One candidate at a time, PBE calculations in VASP give the formation energy of 14 crystals of four elements, until one reaches -1.443 eV/atom within 0.100 eV/atom.

The table lists the known mean atomic mass of every candidate.

```
candidate    structure  mean atomic mass (u)
Ce2AlGaO6          R-3                 47.29
KAgIBr             R3m                 88.44
Na2NbAuO4        P-6m2                 49.98
Si3Ge2Sn3C4       P3m1                 52.81
KNaNb2O6            R3                 34.39
Zr2HfGeO8        I-42m                 46.80
LiZr2SbO6       P4/mmm                 40.71
HfCdSbN           P3m1                106.67
Al2NiPtRu         I4mm                 81.76
Al4BiSb2As       I-42m                 79.42
K4Li2AsP          Amm2                 34.52
TaNbV2C4        P4/mmm                 52.97
VCo2NiSi2       Pmc2_1                 47.28
SiGeS2O2          Cmmm                 32.81
```

In crystals of four elements, earlier results link a higher mean atomic mass mostly to a higher formation energy. This trend guides which candidate comes next.

The search begins with Si3Ge2Sn3C4, at 0.445 eV/atom.

The result is too high. Next is KNaNb2O6, whose mean atomic mass is lower (34.39 u), giving -2.545 eV/atom.

Linear estimation from the last two results suggests a mean atomic mass near 41.18 u. Among the remaining crystals, LiZr2SbO6 with 40.71 u is closest and gives -2.350 eV/atom.

Since the value falls short of the target, Ce2AlGaO6 follows, with a higher mean atomic mass (47.29 u) and a result of -2.883 eV/atom.

The rule of thumb fails for Ce2AlGaO6, whose result moved away from the target. So the mean atomic mass alone does not determine the outcome. The search continues. To raise the result, Na2NbAuO4 is chosen for its higher mean atomic mass of 49.98 u. It gives -1.501 eV/atom.

With the target of -1.443 eV/atom met within tolerance, this crystal ends the search. In total, five runs were made.